Here the biaxial strain in the (10-10) plane is varied until the in-plane stress of YSc4N5 (R-3m) comes to 2.932 GPa, allowing 0.700 GPa either way. Each run is a PET-MAD-S 1.6 calculation in UPET 0.3.1. Of all the settings one might want, only -1.6, -0.8, +0.8 and +1.6 % can actually be computed.

The first run, at +1.6 %, gives 6.460 GPa. So far the result is too high, and because more stretching needs more tensile stress, the search moves to −0.8 %. That run gives −3.608 GPa. A linear estimate based on the last two runs suggests +0.76 %. The closest setting is +0.8 %, and the calculation there gives 3.363 GPa. This result is close enough to 2.932 GPa, and the search ends after three runs.